The target is a density of 5.6 g/cm³, within 0.2 g/cm³. There are 12 crystals of space group P2/m to choose from. Candidates are calculated one by one, using r2SCAN+rVV10 in the unnamed code. For each candidate, the mean atomic mass is known in advance. It is shown below.

```
candidate  mean atomic mass (u)
TiTaAl2                    70.7
CrCuBr4                    72.5
PtWTe4                    148.2
HfPdS4                     68.9
TaSnSe4                   102.6
PtWSe4                    115.8
PtWS4                      84.5
HfPtSe2S2                  99.3
MoSnS4                     57.1
HfPdSe4                   100.1
Ca4SnPbO8                  43.9
HfPdTe4                   132.6
```

Earlier results for crystals of space group P2/m show a trend. Those with a higher mean atomic mass mostly have a higher density. This guides the choice. The first candidate is PtWS4. Its density comes out at 7.3 g/cm³. Too high. The next candidate needs a lower mean atomic mass. That is Ca4SnPbO8, at 43.9 u. Its result is 5.5 g/cm³. This crystal meets the target of 5.6 g/cm³. The search is complete.